## Films with (11-20) faces: selection by ionisation energy

One of 8 films with (11-20) faces is to be found whose ionisation energy is 4.293 eV, to within 0.080 eV. r2SCAN+D3(BJ) calculations in the unnamed plane-wave code treat one candidate at a time. From earlier calculations, the candidates have the following band gaps:

| candidate | crystal structure | film | band gap (eV) |
|---|---|---|---|
| Zn5Be15Te2S18(11-20) | – | 9 Å, Te at the surface | 2.87 |
| RbSrCO3F(11-20) | P-6m2 | 13.2 Å | 4.31 |
| MgMoN2(11-20) | P6_3/mmc | 7.2 Å | 0.23 |
| GaInAsP(11-20) | R3m | 10.4 Å | 1.21 |
| InGaZnO4(11-20) | R3m | 8.2 Å | 1.91 |
| LiSbO3(11-20) | R-3 | 5.2 Å | 2.61 |
| ZnSiN2(11-20) | P3m1 | 13.8 Å | 1.27 |
| AlInBiAs(11-20) | R3m | 20.1 Å | 0.45 |

Earlier results for films with (11-20) faces show that those with a larger band gap mostly have a higher ionisation energy. This guides the choice.

The search starts with MgMoN2(11-20), which gives 3.663 eV.

Too low, so next a crystal with a larger band gap: GaInAsP(11-20), at 1.21 eV. It gives 5.288 eV.

Drawing a straight line through the last two results gives a band gap of about 0.61 eV. The closest remaining crystal is AlInBiAs(11-20), at 0.45 eV, with 4.682 eV.

All three runs are done, and none gives the wanted crystal. By the search rule and the results, its band gap should be between 0.23 eV and 0.45 eV, but no untried candidate falls there. The closest result was 4.682 eV, for AlInBiAs(11-20).